**Finding the biaxial strain in the (0001) plane at which LaCo3B4O12 (R32) reaches a target minimum direct gap**

Target: a minimum direct gap of 0.66 eV for LaCo3B4O12 (R32), within 0.01 eV. Setting to vary: biaxial strain in the (0001) plane. Each value is calculated with PBEsol in VASP 6.6.1. The setting is limited to a fixed set. It can take 0, +1, +2 and +3 %, and nothing in between.

The search begins at 0 %, where the value is 0.70 eV. The first run used the setting at one end of the range, and its value came out too high. Only settings on one side remain, so +2 % is next. It gives 0.62 eV.

Draw a straight line through the last two points. It hits the target near +1.0 %. The next run is at +1 % and gives 0.66 eV. The result lies within the tolerance, so the search is over.